## Data on Si3N4 (P31c): mean nearest-neighbour distance versus biaxial strain in the (0001) plane

This section follows a search for the biaxial strain in the (0001) plane that brings the mean nearest-neighbour distance of Si3N4 (P31c) to 1.706 Å, with a tolerance of 0.001 Å, based on PBEsol runs in VASP. Runs are available at -3.6, -2.4, -1.2 and 0 % and at no other settings, which means the setting in question can only be one of these.

The search begins at -2.4 %, where the result is 1.715 Å. It is known that stretching a crystal usually moves its atoms apart. With the current value too high, this pointed the search toward -3.6 %, and the run there gave 1.706 Å. The result is within the tolerance of the target, which concludes the search.